# A target ionisation energy for Zn4SeS3 (P3m1): search over the thickness of a film with (11-20) faces

The task is set for Zn4SeS3 (P3m1). At which thickness of a film with (11-20) faces does its ionisation energy come to 6.56 eV, within 0.02 eV? Calculations with HSE06 in VASP 6.6.1 are used to answer this. For the structures, an earlier relaxation with r2SCAN was used. Only the settings 3.8, 5.7, 7.7 and 9.6 Å are available for runs.

The starting point is 7.7 Å. There, 6.71 eV is found.
This is too high. From one run, the direction is not known. So a second run is made at 9.6 Å. It gives 6.57 eV.
The result is close enough to 6.56 eV, and the search is complete.